The goal is to find the biaxial strain in the (010) plane at which the density of SiGe (Imm2) comes to 3.886 g/cm³, give or take 0.004 g/cm³. The tool for this is PET-OMAD-S, run in UPET. Runs were possible at a fixed set of values, namely -0.5, 0, +0.5 and +1 %.

We start at 0 %. The result is 3.941 g/cm³. A known effect guides the next step: stretching a crystal usually lowers its density. The value so far is too high. So the search moves to +1 %. That run gives 3.885 g/cm³. It lies within the tolerance of the target. No further run is needed.